This search runs through 11 crystals that contain nickel to find a density of states near the Fermi level of 1.409 states/eV per atom, allowing 0.040 states/eV per atom. Calculations with PBE in the unnamed code are done for one crystal at a time. Earlier calculations provide the following mean nearest-neighbour distance for the candidates.

<table>
<tr><th>candidate</th><th>structure</th><th>mean nearest-neighbour distance (Å)</th></tr>
<tr><td>MnCoNi3Pt3</td><td>P-4m2</td><td>2.593</td></tr>
<tr><td>Ni2Pd2Si3Ge</td><td>Pm</td><td>2.381</td></tr>
<tr><td>NiPtSi</td><td>half-Heusler</td><td>2.432</td></tr>
<tr><td>NiPtTe2</td><td>P-3m1</td><td>2.717</td></tr>
<tr><td>NiPdSiGe</td><td>Pm</td><td>2.379</td></tr>
<tr><td>Fe2NiRu</td><td>P4/mmm</td><td>2.508</td></tr>
<tr><td>NiPtW2</td><td>Pmmm</td><td>2.631</td></tr>
<tr><td>MnGaNi2</td><td>Heusler</td><td>2.513</td></tr>
<tr><td>NiCuRh</td><td>Fmm2</td><td>2.487</td></tr>
<tr><td>Ni3S2</td><td>R32</td><td>2.254</td></tr>
<tr><td>ZrNiRuSi2</td><td>I-4m2</td><td>2.456</td></tr>
</table>

For crystals that contain nickel, earlier results indicate that the density of states near the Fermi level is mostly higher where the mean nearest-neighbour distance is larger. This serves as a guide.

Ni3S2 is calculated first and gives a density of states near the Fermi level of 0.420 states/eV per atom. The result falls short of the target. The next candidate should have a larger mean nearest-neighbour distance, and Fe2NiRu, at 2.508 Å, is chosen. It yields 1.669 states/eV per atom. Joining the last two results by a straight line gives a mean nearest-neighbour distance of about 2.455 Å for the target. ZrNiRuSi2, whose mean nearest-neighbour distance is 2.456 Å, is the nearest remaining choice and gives 0.490 states/eV per atom. The last two results, taken on a straight line, point to a mean nearest-neighbour distance near 2.497 Å. The next candidate is therefore NiCuRh, at 2.487 Å, which gives 1.352 states/eV per atom. The search ends without a match. From the results so far and the rule guiding the search, the wanted crystal should have a mean nearest-neighbour distance between 2.487 Å and 2.508 Å. None of the untried candidates falls in that interval. The closest result was that of NiCuRh, at 1.352 states/eV per atom.